## ZnO (wurtzite): adjusting pressure to reach a chosen density

We want to find the pressure at which the density of ZnO (wurtzite) reaches 5.733 g/cm³, within 0.020 g/cm³. To answer this, we run calculations with PBEsol in Quantum ESPRESSO 7.5. We can only run the calculations at 0, 4, 8 and 12 GPa.

We begin with a run at 8 GPa, which gives 6.017 g/cm³. The current value is too high, and pressure raises the density. The next setting is therefore 4 GPa. It returns 5.879 g/cm³. A straight line through the last two runs reaches the target at about −0.2 GPa. The nearest available setting is 0 GPa, which gives 5.731 g/cm³. We reach the target at 0 GPa, with a result of 5.731 g/cm³, after three runs.

To keep track of the steps, the table below sets out every run in the order in which it happens.

```
pressure (GPa)  density (g/cm³)
8                         6.017
4                         5.879
0                         5.731
```